# Search for the pressure that gives GaAs (zinc blende) the wanted Young's modulus

Here the question is at what pressure the Young's modulus of GaAs (zinc blende) comes to 119 GPa within 1 GPa, and it is answered by PBEsol calculations run in Quantum ESPRESSO 7.5. Runs are restricted to 0, 2, 4 and 8 GPa.

A value of 107 GPa is obtained in the first run, at 0 GPa. The first run was made at one end of the available range, and its result was too low. Only settings on one side of it therefore remain, and the next run uses 4 GPa, which gives 115 GPa.

Since the previous step helped but fell short, 8 GPa is tried next and gives 119 GPa. With this value inside the tolerance, the search is complete.

The table below collects every run from the preceding text, in the order of execution.

| pressure (GPa) | Young's modulus (GPa) |
|---|---|
| 0 | 107 |
| 4 | 115 |
| 8 | 119 |